# Which share of As replaced by Bi gives CsAsF6 (R-3) the wanted density

To find the share of As replaced by Bi that gives CsAsF6 (R-3) a density of 4.99 g/cm³ within 0.05 g/cm³, I ran PET-MAD-S 1.6 calculations in UPET. Settings other than 0, 33.3, 66.7 and 100 % cannot be run.

Starting at 66.7 % gives 4.63 g/cm³. The value lies below the target. To learn which way to go, a second run was made at 100 %, giving 4.98 g/cm³. This lies within the tolerance of the target, which ends the search.